# Ionisation energy of films with (110) faces that contain sulfur: search for a target value

Among 15 films with (110) faces that contain sulfur, one with an ionisation energy of 5.36 eV, to within 0.06 eV, is sought. Each candidate is calculated in turn with PBE in the unnamed code.

The table lists the mean nearest-neighbour distance of each candidate from earlier calculations.

```
candidate         crystal structure                    film  mean nearest-neighbour distance (Å)
BaS(110)                  rock salt                  11.4 Å                               3.1014
MgZnCd2S2O2(110)               Amm2                   7.0 Å                               2.0706
Ga2Ag2S3O(110)                    –   8 Å, O at the surface                               2.1675
TaAgS3(110)                    Cmcm                   6.6 Å                               2.4269
Pb7SeS6(110)                   C2/m                   8.3 Å                               2.7355
Ga2Ag2TeS3(110)                   –  8 Å, Te at the surface                               2.3979
TiS2(110)                    Pca2_1                  12.7 Å                               2.3579
ZnS(110)                zinc blende                  11.6 Å                               2.3115
SnSeS(110)                     Imma                   5.4 Å                               2.5447
HfPtSe2S2(110)                 Imm2                  10.6 Å                               2.4578
AgGaS2(110)                   I-42d                   6.1 Å                               2.3059
Cd2SeS(110)                       –   9 Å, S at the surface                               2.5492
ReMoTe2S2(110)                 Imm2                  10.2 Å                               2.4743
Pb2SeS(110)                    P4mm                   9.2 Å                               2.8432
BeS(110)                zinc blende                   5.2 Å                               2.0483
```

For films with (110) faces that contain sulfur, earlier results link the mean nearest-neighbour distance to the ionisation energy: where the mean nearest-neighbour distance is larger, the ionisation energy is mostly lower. The choice of candidates follows this.

A first calculation for TiS2(110) yields 5.49 eV. This is too high, so a crystal with a larger mean nearest-neighbour distance is next: Ga2Ag2TeS3(110), at 2.3979 Å. It gives 5.54 eV. Contrary to the rule, Ga2Ag2TeS3(110) leads away from the target. The mean nearest-neighbour distance alone does not decide the outcome, and the search continues. With the value too high, the next candidate is ReMoTe2S2(110), with a larger mean nearest-neighbour distance (2.4743 Å). It yields 4.62 eV. By a straight line through the two latest results, the target lies near a mean nearest-neighbour distance of 2.4128 Å. The nearest remaining candidate is TaAgS3(110), with 2.4269 Å, which gives 5.39 eV. The crystal matches the target of 5.36 eV. The search ends after four runs.